Question: which of 11 crystals that contain indium has a volume per atom of 12.75 Å³, within 0.70 Å³? The volume per atom is calculated with r2SCAN in VASP, one candidate at a time. The mean atomic mass of each candidate is already known:

```
candidate	mean atomic mass (u)
Ga3In5Te8 (C2)	112.75
ScTa2InO8 (Cm)	54.14
GaIn4Sb3P2 (Cm)	95.62
Al7InAs8 (P-3m1)	56.44
Ga3InSb4 (Pm-3m)	101.38
ScInCu2O4 (P2/m)	43.86
CuInS2 (P-4m2)	60.62
Mg2InCuSe4 (Cm)	67.86
InSn (P3m1)	116.76
LiInSe2 (I-42d)	69.93
AlIn2Si3C3N3 (P31m)	34.91
```

The selection uses a trend seen in earlier results for crystals that contain indium: a higher mean atomic mass mostly comes with a larger volume per atom.

Ga3InSb4 is taken first. Result: 24.91 Å³. The result is too high. ScTa2InO8, with a lower mean atomic mass of 54.14 u, follows and gives 12.81 Å³. This meets the target within the tolerance, and the search among the crystals ends here.